We look for a minimum optical phonon frequency of 46 cm⁻¹, within 3 cm⁻¹, among 9 crystals that contain zinc. The minimum optical phonon frequency is calculated with PBE in GPAW, one candidate at a time. The table below gives the known mean atomic mass of each candidate.

| candidate | structure | mean atomic mass (u) |
|---|---|---|
| MgZnSe2 | P-4m2 | 61.91 |
| ZnCdTe2 | Pmc2_1 | 108.25 |
| ZnBeTeSe | P3m1 | 70.24 |
| VZn2Al | P4/mmm | 52.17 |
| MgZnSe2 | Pmc2_1 | 61.91 |
| ZnCdTe2 | P3m1 | 108.25 |
| Mn3Zn2Al | P4/mmm | 53.76 |
| ZnGeAs2 | I-42d | 71.96 |
| Zn2TeSe | P3m1 | 84.33 |

Earlier results for crystals that contain zinc link the two properties the opposite way: a higher mean atomic mass mostly comes with a lower minimum optical phonon frequency. This holds for crystals that contain zinc, and we use it to guide the choice.

We start with MgZnSe2 (P-4m2). The result is 73 cm⁻¹.

This is too high, so we go to a crystal with a higher mean atomic mass. That is ZnGeAs2, with 71.96 u. Its result is 68 cm⁻¹.

Too high. The next candidate should have a higher mean atomic mass. We choose Zn2TeSe, whose mean atomic mass is 84.33 u, and get 46 cm⁻¹.

The search is over after three runs: this crystal is the one we were looking for.